Which strain along [010] under uniaxial stress gives Si2GeO6 (C222) a band gap of 4.417 eV? A result within 0.005 eV counts as a hit. Runs are made with PBE in VASP. The calculations can be done only at 0, +1, +2 and +3 %.

The first run is at 0 %. It gives 4.474 eV. The first run used the setting at one end of the range, and its result was too high. Only settings on one side of it are left. The next run uses +1 %. It gives 4.450 eV. Draw a straight line through the last two results. It meets the target near +2.4 %. The closest setting we can use is +2 %, which gives 4.417 eV. The target of 4.417 eV is met at +2 %, with 4.417 eV. In total we made three runs.

Here are all of these runs in one table. The first row is the earliest run.

<table>
<tr><th>strain (%)</th><th>band gap (eV)</th></tr>
<tr><td>0</td><td>4.474</td></tr>
<tr><td>1</td><td>4.450</td></tr>
<tr><td>2</td><td>4.417</td></tr>
</table>